For Ti3W3C5 (Cm), we look for the biaxial strain in the (001) plane that brings the density to 10.12 g/cm³, allowing a tolerance of 0.02 g/cm³. Each run is a calculation with PET-OMat-S in UPET 0.3.1. It is worth stating the constraint explicitly: the only settings available for runs are 0, +0.8, +1.6 and +2.4 %.

The first calculation is done at 0 %. It gives 10.23 g/cm³. The value so far is too high. Since stretching a crystal usually lowers its density, the next setting should lie on the side this indicates, and so we take +1.6 %, which gives 10.02 g/cm³. The straight line through the two most recent results crosses the target close to +0.84 %. So we run at +0.8 %, the nearest setting, and get 10.13 g/cm³. That lies within the tolerance of the target, so the search ends here.

It helps to have the runs side by side, so here they are in the order in which they were performed.

```
strain (%)  density (g/cm³)
0                     10.23
1.6                   10.02
0.8                   10.13
```